Using PBE in VASP, we calculate the electron affinity of one candidate at a time, looking among 10 films with (11-20) faces that contain sulfur for one that gives 3.98 eV within 0.02 eV. Earlier calculations give the band gap for every candidate, as shown in the following table.

| candidate | crystal structure | film | band gap (eV) |
|---|---|---|---|
| Al2CS(11-20) | R3m | 8.6 Å | 0.622 |
| MgCdSeS(11-20) | P3m1 | 8.4 Å | 2.130 |
| ZnCd2S3(11-20) | P3m1 | 4.1 Å | 2.283 |
| MgZnSeS(11-20) | P3m1 | 16.1 Å | 2.183 |
| ScCuS2(11-20) | P3m1 | 5.6 Å | 0.964 |
| MgZn4SeS4(11-20) | R3m | 5.9 Å | 2.605 |
| Cd5Te2Se2S(11-20) | R3m | 4.5 Å | 1.949 |
| CdS(11-20) | wurtzite | 10.5 Å | 1.730 |
| ZnCdSeS(11-20) | R3m | 6.1 Å | 1.782 |
| SrCaTeS(11-20) | R3m | 8.8 Å | 2.027 |

A useful pattern from earlier results: among films with (11-20) faces that contain sulfur, a larger band gap mostly comes with a smaller electron affinity. We will use this as a guide. We start with MgZn4SeS4(11-20). The calculation gives 3.52 eV. We are below the target, so we go to MgCdSeS(11-20), whose band gap of 2.130 eV is smaller. This gives 3.93 eV. If the band gap and the result were linked by a straight line, the target would sit at about 2.072 eV. We choose SrCaTeS(11-20), whose band gap of 2.027 eV is closest, and get 2.37 eV. The rule of thumb did not hold for SrCaTeS(11-20), whose result moved away from the target. Other things besides the band gap play a role, so the search goes on. Since the value falls short, we look for a smaller band gap. ScCuS2(11-20) has 0.964 eV, and its result is 4.00 eV. We are now close enough to the target of 3.98 eV, and this crystal is the one we wanted.